### Searching crystals of space group Pmm2 that contain oxygen for a wanted density

Which of 16 crystals of space group Pmm2 that contain oxygen has a density of 7.3 g/cm³, within 0.2 g/cm³? We calculate the density for one candidate at a time. Each run uses rev-vdW-DF2 in VASP.

For all candidates, the mean atomic mass is known in advance. It is listed below.

<table>
<tr><th>candidate</th><th>mean atomic mass (u)</th></tr>
<tr><td>AlCoBi2O6</td><td>60</td></tr>
<tr><td>MgSn3O4</td><td>56</td></tr>
<tr><td>TaPb2BiO6</td><td>90</td></tr>
<tr><td>TaPb2SbO6</td><td>81</td></tr>
<tr><td>WMo3O8</td><td>50</td></tr>
<tr><td>TiNiBr2O2</td><td>50</td></tr>
<tr><td>Cr2SBr2O</td><td>52</td></tr>
<tr><td>Ba2NbSbO6</td><td>59</td></tr>
<tr><td>Co2SeI2O</td><td>78</td></tr>
<tr><td>NbFeSn2O6</td><td>48</td></tr>
<tr><td>CuSnO2</td><td>54</td></tr>
<tr><td>AlIrSb2O6</td><td>56</td></tr>
<tr><td>Mg2CdSnO4</td><td>43</td></tr>
<tr><td>Ca2TaBiO6</td><td>57</td></tr>
<tr><td>TiNbPb2O6</td><td>65</td></tr>
<tr><td>Ba2TaBiO6</td><td>76</td></tr>
</table>

Earlier results for crystals of space group Pmm2 that contain oxygen show a trend. Those with a higher mean atomic mass mostly have a higher density. We use this to choose the next candidate.

The first calculation is for CuSnO2. It gives 5.5 g/cm³. The result is below the target. The next candidate should have a higher mean atomic mass. We take Ba2TaBiO6, whose mean atomic mass is 76 u. It gives 7.2 g/cm³. This crystal meets the tolerance. The search ends after two runs.